**Crystals that contain oxygen: identification of a crystal with a specified minimum direct gap**

A crystal with a minimum direct gap of 5.745 eV (tolerance 0.200 eV) is sought among 9 crystals that contain oxygen. Each candidate is calculated in turn, using G0W0@r2SCAN in VASP. The calculations used structures previously relaxed with HSE06+D3.

Already available for all candidates is the mean atomic mass:

```
candidate	structure	mean atomic mass (u)
SO2	Aea2	21
H2C4NO	P2_1/c	10
RuO4	C2/c	33
HgO	Pnma	108
CSO	R3m	20
FeC5O5	C2/c	18
HC5SIO	P2_1/c	26
CO2	rutile	15
CaCl2O4	Ccce	25
```

For crystals that contain oxygen, a higher mean atomic mass has mostly been found together with a smaller minimum direct gap in earlier results. The next candidate was selected on this basis. First run, FeC5O5: minimum direct gap 6.384 eV. Too high. Next is CaCl2O4, whose mean atomic mass is higher (25 u). Result: 6.050 eV. The target corresponds, by a straight line through the two latest results, to a mean atomic mass of about 31 u. RuO4 is closest at 33 u. It gives 5.654 eV. This matches the target within the tolerance, and the search ends with this crystal.